### Dependence of the mean nearest-neighbour distance of Si3Ge3N8 (R3) on biaxial strain in the (10-10) plane

At which biaxial strain in the (10-10) plane does Si3Ge3N8 (R3) attain a mean nearest-neighbour distance of 1.7763 Å, to within 0.0009 Å? This was determined from PBEsol calculations performed with VASP. Calculations are available only at the following settings: -1, 0, +1 and +2 %.

We began at 0 %, which yields 1.7651 Å. It is known that stretching a crystal usually moves its atoms apart. As the value so far was too low, the search moved to +2 %, where the result was 1.7767 Å. This agrees with the target of 1.7763 Å within the tolerance, and the search ends after two runs.